At what biaxial strain in the (0001) plane does the band gap of Cd7Se2S5 (R3m) reach 0.54 eV within 0.01 eV? Runs with PBE in Quantum ESPRESSO settle this. Calculations are available only at -4.5, -3, -1.5 and 0 %, so the answer must be chosen from these settings.

The search begins at -3 % with a value of 0.44 eV. The value is too low so far, and the direction of change is not yet known, so 0 % is tried next. The result is 0.54 eV. The target of 0.54 eV is thereby reached within the tolerance, after two runs in total.